## Picking out one of the crystals of three elements by its minimum direct gap

Which of 13 crystals of three elements has a minimum direct gap of 2.390 eV, within 0.100 eV? We calculate the minimum direct gap with mBJ in VASP, one candidate at a time. All structures here are relaxed beforehand with PBEsol. We already know the mean atomic mass of every candidate, as the table shows.

```
candidate  structure  mean atomic mass (u)
Al2BN3          Immm                  17.8
VBiSe4          Cmcm                  96.0
GaInO3      P6_3/mmc                  46.5
LuYO3       P6_3/mmc                  62.4
TaAlO4          P2_1                  45.3
Hf5SiN8         R-3m                  73.8
Mg2Zn3O5        Imm2                  32.5
Zn2TeSe        P-4m2                  84.3
Zn3Te2Se       I-4m2                  88.4
SiGeO4        P6_3mc                  27.5
Zr3Si3N8          R3                  33.6
ZrHfO4        P4/mmm                  55.6
ScAl5N6         C2/m                  22.0
```

The choice follows a trend seen in earlier results for crystals of three elements. Those with a higher mean atomic mass mostly have a smaller minimum direct gap.

Our first choice, ScAl5N6, yields 4.211 eV.

We need a lower value, so we choose ZrHfO4, with a higher mean atomic mass of 55.6 u. Its result is 4.721 eV.

The result for ZrHfO4 moves away from the target, against the rule of thumb, so the mean atomic mass does not decide everything. Since the value lies above the target, we move to a higher mean atomic mass and take VBiSe4, at 96.0 u. It yields 0.694 eV.

A straight line through the last two results puts the target at a mean atomic mass of about 79.0 u. Of the candidates left, Hf5SiN8 comes nearest (73.8 u), and it gives 2.380 eV.

This is the crystal we are looking for, so the search stops here.